For Ba4ZrTiSn2O12 (I4/mmm), the biaxial strain in the (100) plane yielding a mean nearest-neighbour distance of 2.207 Å to within 0.001 Å is sought. Rigid-ion Morse calculations with LAMMPS 22 Jul 2025 are used for this purpose. No settings other than -1, 0, +1 and +2 % were available for the calculations.

The first run, at -1 %, gives 2.191 Å. Because stretching a crystal usually moves its atoms apart and the current value was too low, 0 % was chosen for the next run, giving 2.204 Å. The direction is confirmed but the distance is too short, so the next run is placed at +2 %. It results in 2.212 Å. Linear estimation based on the last two runs gives a setting of about +0.7 %. The run at +1 %, the closest available, results in 2.208 Å. The tolerance is therefore satisfied, and the search was completed after four runs.